Task: find the number of layers at which the ionisation energy of WSe2 (P6_3/mmc) reaches 4.97 eV, within 0.01 eV. Calculations use PBEsol in PySCF. The crystal structures were relaxed beforehand with rev-vdW-DF2. The run grid is fixed at 1, 2, 3 and 5 layers. Points between these settings cannot be run.

At 5 layers, the first calculation gives 4.83 eV. Too low on the first run, which used an end setting. The remaining settings all lie on one side. Next: 3 layers. Result: 4.88 eV. Still short of the target. We continue in the same direction to 2 layers and get 4.97 eV. The result is close enough to 4.97 eV. The search ends here, after three runs.